Target: a band gap of 1.680 eV, give or take 0.100 eV. Candidates: 13 crystals of three elements. Method: r2SCAN+D4 in VASP, one crystal per run. Before these calculations, the structures had been relaxed with PBEsol.

The mean atomic mass is known for all candidates. Here it is:

```
candidate  structure  mean atomic mass (u)
Li3SbS3          R3c                    34
Ga2SeS2           Cc                    57
GaInN2        P4/mmm                    53
ZnCdTe2        I-42d                   108
In2PN           P3m1                    69
BaCd2Sb2       P-3m1                   121
BaCd2As2       P-3m1                   102
Hg5TeSe4       I-4m2                   145
La4Ga2N5        C2/m                    70
Al5As4P          I-4                    47
GaInSb2         P3m1                   107
In3SbO6           R3                    56
CdCO3           R-3c                    34
```

Earlier results for crystals of three elements show that those with a higher mean atomic mass mostly have a smaller band gap. That guides the choice here. The first crystal calculated is GaInSb2. Result: 0.000 eV. The value falls short. A lower mean atomic mass should help, so In3SbO6, at 56 u. It gives 1.641 eV. That matches the target of 1.680 eV, so this crystal is the one, found after two runs.